Which of these 12 crystals that contain lithium comes to a formation energy of -2.6079 eV/atom, within 0.0900 eV/atom? Each is calculated in turn with PBEsol using VASP 6.6.1. Below, the mean atomic mass is listed for each candidate. These values are already known.

```
candidate,mean atomic mass (u)
NaLiTa3MnO8 (R3m),53.98
Li4MgCdO4 (C2/m),22.85
LiNbO3 (P4/mbm),29.57
CaLi6Cl8 (Fm-3m),24.35
KLiTa2O6 (C2),50.39
NaLiAg2Se2 (P4mm),67.27
Li2CoNiO4 (Imma),24.44
Li2Ag4O3 (P-3m1),54.82
Li2InIr (F-43m),80.23
LiInSe (P4/mmm),66.91
Li3In2Bi2 (C2/m),95.49
Li2AgCl3 (Immm),38.02
```

The choice of candidate follows a pattern seen earlier for crystals that contain lithium. Where the mean atomic mass is higher, the formation energy is mostly higher as well.

Starting with NaLiTa3MnO8, we obtain a formation energy of -2.3158 eV/atom. To lower the result, we choose KLiTa2O6, whose mean atomic mass of 50.39 u is lower. The calculation gives -2.6959 eV/atom. The result for KLiTa2O6, -2.6959 eV/atom, meets the target of -2.6079 eV/atom after two runs.